For AlRu (CsCl type), we search for the strain along [001] under uniaxial stress that yields a volume per atom of 13.380 Å³ within 0.009 Å³, running rev-vdW-DF2 calculations in VASP. We restrict the runs to -3.6, -2.4, -1.2 and 0 %, and no intermediate settings are computed.

The first run, at −2.4 %, gives 13.256 Å³. The search now has a value that is too low. Because stretching a crystal usually gives it more volume, it turns to −1.2 %, and this run produces 13.315 Å³. The two most recent runs define a straight line that meets the target at about +0.1 %. The run at 0 %, the nearest available setting, gives 13.374 Å³. This meets the target of 13.380 Å³ within the tolerance, so no further runs are needed.